The aim is to find the biaxial strain in the (001) plane at which GeSn2C (P-4m2) has a density of 6.324 g/cm³, to within 0.010 g/cm³. Calculations use PBEsol in Quantum ESPRESSO. Only the settings -2, -1, 0, +1 and +2 % can be used.

First run: 0 %, giving 6.186 g/cm³.
The value so far is too low. Since stretching a crystal usually lowers its density, the next setting is -2 %. It gives 6.320 g/cm³.
This is within the tolerance, so the search ends.